Minimum direct gap among crystals that contain aluminium

The task is to find a crystal with a minimum direct gap of 2.4 eV, within 0.2 eV, among 15 crystals that contain aluminium. The minimum direct gap of each candidate is computed separately with HSE06 in the unnamed code. The crystal structures were relaxed beforehand with PBEsol.

For all candidates, the mean atomic mass is available beforehand:

| candidate | mean atomic mass (u) |
|---|---|
| Al5GaN6 (P3m1) | 24.06 |
| AlGaIn2O6 (R3) | 42.23 |
| Al4Sb3As (Amm2) | 68.52 |
| AlGa2In2N5 (I-4m2) | 46.61 |
| YScAl2O6 (I-42m) | 28.38 |
| AlIn5As2P4 (Cm) | 72.90 |
| Ga3AlN4 (P3m1) | 36.52 |
| Al6Sb3As2P (Pm) | 59.00 |
| AlGa3In2As6 (Cm) | 76.28 |
| AlInBAs3 (Imm2) | 62.90 |
| ScAlN2 (P4/mmm) | 24.99 |
| SrTiAl2O6 (I-42m) | 28.54 |
| Al5B3N8 (Pm) | 17.46 |
| AlGa3Sb2As2 (Cm) | 78.69 |
| SrZrAl2O6 (I-42m) | 32.88 |

The choice is guided by a trend seen in earlier results for crystals that contain aluminium: a higher mean atomic mass mostly comes with a smaller minimum direct gap.

A first calculation, for Al5GaN6, yields a minimum direct gap of 4.8 eV. The result exceeds the target. We therefore choose Al6Sb3As2P, whose mean atomic mass is higher (59.00 u), and obtain 1.2 eV. A straight line through the last two results puts the target at a mean atomic mass of about 47.35 u. Of the remaining candidates, AlGa2In2N5 comes nearest (46.61 u). It gives 2.0 eV. The line through the two most recent results reaches the target near a mean atomic mass of 40.41 u. We take AlGaIn2O6 (42.23 u) and obtain 3.9 eV. The search for a crystal with 2.4 eV ends without a match. The rule and the results so far place the required mean atomic mass between 42.23 u and 46.61 u. No untried candidate has mean atomic mass in this range. The closest of the computed values was that of AlGa2In2N5, namely 2.0 eV.